In this example, the question is at which biaxial strain in the (001) plane the density of TaNbAs2 (Imm2) reaches 9.866 g/cm³, within 0.010 g/cm³. To answer it, we run calculations with PET-OMat-S in UPET 0.3.1. Before you choose, check which settings are available. The calculations exist only for -1, -0.5, 0, +0.5 and +1 %.

To begin, a run at 0 % yields 9.909 g/cm³. So far the value is too high. Since stretching a crystal usually lowers its density, the next setting should lie on the side this points to, so we try +1 %. It gives 9.809 g/cm³. From the last two runs, a linear estimate puts the target at roughly +0.43 %. We take +0.5 %, the nearest available setting, and obtain 9.860 g/cm³. That is within the tolerance of the target, so the search is finished.

All of the runs discussed so far are collected in the following table, from first to last.

```
strain (%),density (g/cm³)
0,9.909
1,9.809
0.5,9.860
```